Problem: at which pressure does the change in volume per atom of KTcO4 (I4_1/a) reach −21.617 %, to within 0.700 %? We answer this with PBE calculations in the unnamed plane-wave code. Keep in mind that calculations are available only at 3, 6, 9 and 12 GPa, so the answer has to be one of these settings.

Starting at 3 GPa, we find −11.062 %.

Result of the first run, at an extreme setting: too high. Settings on one side are therefore excluded, and 9 GPa is run next. It gives −21.475 %. The run at 9 GPa gives −21.475 % and meets the target of −21.617 %, after two runs.